Problem: for Te (P3_121), which biaxial strain in the (0001) plane brings the density to 6.152 g/cm³ within 0.010 g/cm³? Each trial is a PBE+D3 calculation in CP2K 2026.2. Only the settings 0, +0.8, +1.6 and +2.4 % can be used for runs.

At 0 %, the first run gives 6.347 g/cm³. So far the result is too high, and stretching a crystal usually lowers its density. This points to +1.6 %, which gives 6.218 g/cm³. The last two runs, joined by a straight line, meet the target at about +2.42 %. At +2.4 %, the nearest setting, the result is 6.157 g/cm³. This matches 6.152 g/cm³ within the tolerance, which ends the search.